Matching the strain normal to the plane of NbAlO4 (P2_12_12) to a target through the biaxial strain in the (100) plane

Question: which biaxial strain in the (100) plane gives NbAlO4 (P2_12_12) a strain normal to the plane of 0.532 %, to within 0.100 %? Runs with SIESTA at the vdW-DF-cx level settle it. We can run at -1, -0.5, +0.5 and +1 % and at no other setting.

A first calculation at +0.5 % yields -0.544 %.

-0.5 % is run next, because the value is too low and a crystal that is stretched in a plane usually gets thinner across it. It gives 0.541 %.

The result is within tolerance, which ends the search after two runs.

Between the runs, an interpolation puts exactly 0.532 % near -0.492 %.